A crystal with a minimum direct gap of 3.4 eV, within 0.1 eV, was searched for among 12 crystals of four elements. To this end, the minimum direct gap was computed with Quantum ESPRESSO, using PBEsol, for one candidate at a time. Values of the mean nearest-neighbour distance are available from earlier calculations for all candidates and are collected in the following table.

| candidate | structure | mean nearest-neighbour distance (Å) |
|---|---|---|
| Zr2HfPb3O9 | Pm | 2.09 |
| ZrTi2Pb3O9 | Pmm2 | 2.02 |
| ZrHfPb2O6 | P4/mmm | 2.23 |
| BaSrTi2O6 | Fm-3m | 2.13 |
| YAl2GaN4 | I4/mmm | 2.03 |
| Ba2InSbTe5 | Cmc2_1 | 2.99 |
| Li4YNbN4 | P2/m | 2.04 |
| YSc2InN4 | Pmm2 | 2.26 |
| Zn2CdSe2S | Imm2 | 2.42 |
| Li6NbAsO8 | P2 | 1.93 |
| Al2GaInP4 | I-42m | 2.38 |
| YScAl2O6 | P-3m1 | 1.92 |

Candidates were selected with the help of earlier results for crystals of four elements, which show that a larger mean nearest-neighbour distance mostly coincides with a smaller minimum direct gap. Initially, Zr2HfPb3O9 was calculated, and its minimum direct gap was found to be 2.8 eV. The value being below the target, the next candidate was Li6NbAsO8, which has a smaller mean nearest-neighbour distance (1.93 Å). It gave 3.4 eV. This crystal is therefore the one that was sought, and the search was ended.